The question was at which biaxial strain in the (10-10) plane the volume per atom of Al2CoCu (R3m) reached 13.58 Å³, within 0.02 Å³. It was answered with PBE calculations in VASP. Runs were available for 0, +1, +2 and +3 %, and only for these.

The first run, at 0 %, gave 13.45 Å³. The result up to this point was too low, and stretching a crystal usually gives it more volume. The search accordingly moved to +1 %, where the value was 13.58 Å³. With this the target of 13.58 Å³ was met within the tolerance, and the search stopped.